To find which of 9 crystals of space group Cmcm has a volume per atom of 22.378 Å³ within 0.700 Å³, we run rVV10 calculations in VASP, one candidate at a time. For guidance, the table below gives the known mean atomic mass of every candidate.

| candidate | mean atomic mass (u) |
|---|---|
| Ge2Te | 91.0 |
| WSe3 | 105.2 |
| NbS2 | 52.3 |
| CoPbH3 | 53.8 |
| NbSi2 | 49.7 |
| MoO3 | 36.0 |
| Sn2Te | 121.7 |
| Si2Te | 61.3 |
| MoS3 | 48.0 |

Earlier results for crystals of space group Cmcm show that those with a higher mean atomic mass mostly have a larger volume per atom, which helps guide the choice here.

Starting with Ge2Te, the calculation gives 29.351 Å³. With the result above the target, we try Si2Te, whose mean atomic mass of 61.3 u is lower. Its result is 26.497 Å³. The last result is too high, which points to a crystal with a lower mean atomic mass. For MoS3, with 48.0 u, we get 22.498 Å³. It therefore matches the target of 22.378 Å³, and the search is complete.